## Searching crystals of three elements for a given minimum direct gap

Out of 10 crystals of three elements, we want the one with a minimum direct gap of 0.9 eV, within 0.1 eV. Candidates are calculated in turn with PBEsol, using Quantum ESPRESSO 7.5. The atoms sit where a prior rev-vdW-DF2 relaxation put them. The mean atomic mass of each candidate is already known and listed here.

```
candidate          mean atomic mass (u)
PbTiO3 (P4mm)                        61
W4Te7Se (P3m1)                      142
Sc2Ge2Se5 (P-3m1)                    70
HfSeS (R3m)                          97
WMo3Se8 (Imm2)                       92
CdSnO2 (P4/nmm)                      66
PbZrO3 (P4mm)                        69
WMo3Te8 (Imm2)                      124
GeSn7O8 (Cm)                         64
ZnSnO2 (Pm)                          54
```

In earlier results for crystals of three elements, the minimum direct gap was mostly smaller where the mean atomic mass was higher. This tells us which candidate to try next. For W4Te7Se, the first candidate, the minimum direct gap is 0.6 eV. The result falls short, so we pick WMo3Te8, whose mean atomic mass is lower at 124 u. We get 0.9 eV. That matches the target 0.9 eV within the tolerance, so this is the crystal we wanted.